Among 12 crystals that contain aluminium, one with a volume per atom of 11.62 Å³, within 0.60 Å³, is sought. Calculations use PBE in VASP 6.6.1, one candidate per run. Each candidate's mean atomic mass is available in advance, as listed:

| candidate | mean atomic mass (u) |
|---|---|
| Y2Zr3Al3 (Amm2) | 67 |
| GaAlSb2 (C2/m) | 85 |
| Al2SbAs2P (Imm2) | 59 |
| AlCuSeO (R3m) | 46 |
| Ba4AlSn3 (Pmm2) | 117 |
| YAlSi2O7 (C2/m) | 26 |
| AlCu2Ag (R-3m) | 65 |
| ZrAl5C6 (C2/m) | 25 |
| YAl3 (Fm-3m) | 42 |
| MgAl (P4/mmm) | 26 |
| AlH3 (Fd-3m) | 8 |
| AlSbAsN (R3m) | 59 |

For crystals that contain aluminium, earlier results show that those with a higher mean atomic mass mostly have a larger volume per atom. The next candidate is chosen on this basis.

Starting with Ba4AlSn3, the calculated volume per atom is 39.77 Å³. The result is above the target, so the next candidate has a lower mean atomic mass: AlH3, at 8 u. It gives 11.64 Å³. The target of 11.62 Å³ is met by this crystal, and the search stops here.